Matching a required density within a set of crystals with the rock-salt structure

Using PBE+D3 in GPAW 26.7.0, calculate the density of 11 crystals with the rock-salt structure one by one until one comes to 6.8 g/cm³ within 0.2 g/cm³. Each candidate's mean atomic mass, known beforehand, is listed below.

<table>
<tr><th>candidate</th><th>mean atomic mass (u)</th></tr>
<tr><td>NaCl</td><td>29</td></tr>
<tr><td>SrO</td><td>52</td></tr>
<tr><td>CeP</td><td>86</td></tr>
<tr><td>CdS</td><td>72</td></tr>
<tr><td>MgO</td><td>20</td></tr>
<tr><td>CaS</td><td>36</td></tr>
<tr><td>InSe</td><td>97</td></tr>
<tr><td>LaP</td><td>85</td></tr>
<tr><td>CeN</td><td>77</td></tr>
<tr><td>ZnS</td><td>49</td></tr>
<tr><td>CeS</td><td>86</td></tr>
</table>

Within crystals with the rock-salt structure, earlier results suggest that a higher mean atomic mass mostly means a higher density. Candidates picked with that in mind.

The first crystal calculated is MgO, giving 3.6 g/cm³. That is below the target. Moved to a higher mean atomic mass with CeN, at 77 u. Result: 8.1 g/cm³. Linear estimate from the last two results: target near a mean atomic mass of 61 u. Closest remaining candidate is SrO (52 u). Result: 5.0 g/cm³. The last two results, joined by a straight line, meet the target at a mean atomic mass of about 67 u. Of the remaining crystals, CdS (72 u) is closest. It gives 6.0 g/cm³. Stopping the search here. Judging by the results and the rule behind the search, the wanted mean atomic mass should lie between 72 u and 77 u, and there is no untried candidate in that range. Closest so far is CdS at 6.0 g/cm³, against a target of 6.8 g/cm³.